Among 11 crystals of space group I4/mmm that contain silver, the search looks for a density of 8.2 g/cm³, within 0.2 g/cm³. Each candidate receives its own calculation with LDA in GPAW.

Below, the table shows the mean atomic mass of each candidate, available beforehand.

| candidate | mean atomic mass (u) |
|---|---|
| CaAg3 | 90.92 |
| Ti2Ag | 67.87 |
| Ag | 107.87 |
| CdAg3 | 109.00 |
| SrAl2Ag2 | 71.46 |
| SrAg2Si2 | 71.91 |
| CuAgSn | 96.71 |
| SrZn2Ag2 | 86.82 |
| Zr2Ag | 96.77 |
| SrAg2Sn2 | 108.16 |
| SrAg2Ge2 | 89.72 |

In earlier results for crystals of space group I4/mmm that contain silver, the density is mostly higher when the mean atomic mass is higher. The candidates are chosen with this in mind.

CdAg3 comes first and gives 10.9 g/cm³. The result exceeds the target. The search moves to a lower mean atomic mass and takes SrZn2Ag2 (86.82 u), which gives 7.2 g/cm³. A straight line through the last two results reaches the target at a mean atomic mass near 92.81 u. Nearest among those left is CaAg3 (90.92 u), with a result of 8.1 g/cm³. This crystal is the one the search looks for, so the search stops here.